### Setting the Young's modulus of AlGa4Sb5 (Imm2) by varying the share of Sb replaced by As

We determine the share of Sb replaced by As at which AlGa4Sb5 (Imm2) has a Young's modulus of 78 GPa. The tolerance is 1 GPa. Calculations use MACE-MPA-0 as implemented in MACE 0.3.16. Calculations are available only at 40, 60, 80 and 100 %.

At 40 %, the first calculation yields 69 GPa. At the edge of the available range, the first setting gives a value below the target. The search is thus restricted to one side. Setting 80 % is tried next and yields 78 GPa. It matches 78 GPa within the tolerance. The search ends after two runs.